I am looking for the pressure at which the minimum direct gap of KF (rock salt) comes to 7.9 eV (within 0.1 eV), using rSCAN in Quantum ESPRESSO. For the structures I used geometries previously relaxed with PBEsol. Runs are possible only at 0, 3, 6 and 9 GPa, so the answer has to come from these settings.

My first calculation was at 0 GPa. The result is 6.9 eV.

First run: extreme setting, value too low. Remaining settings lie on one side. Run at 6 GPa gives 7.6 eV.

On a linear estimate through the last two runs, the target lies at about 8.6 GPa. I used 9 GPa, the nearest available, and obtained 7.9 eV.

This meets the target within the tolerance, so I concluded the search after three runs.